Target: a density of 5.33 g/cm³ (tolerance 0.20 g/cm³) among 11 crystals of space group Pmm2. I run PBEsol in GPAW on one candidate after another. Known mean atomic mass of each candidate:

| candidate | mean atomic mass (u) |
|---|---|
| HfTi3Si8 | 46 |
| Hf2TiCrN4 | 64 |
| NaScHf2O6 | 52 |
| GaInSbN | 80 |
| GaInAsP | 73 |
| Zr3Hf4Sn | 138 |
| Hg7Pd | 189 |
| ZrHfTi2Ge4 | 82 |
| ZrTiTa2Si4 | 77 |
| In2Cu3Ag3 | 93 |
| TiCo2Ag | 68 |

I go by a trend from earlier results for crystals of space group Pmm2: the ones with a higher mean atomic mass mostly also have a higher density. The first crystal I calculate is ZrHfTi2Ge4, with a density of 7.99 g/cm³. Too high. I switch to a lower mean atomic mass, choosing HfTi3Si8 at 46 u: 5.22 g/cm³. This is the crystal sought. Search finished after two runs.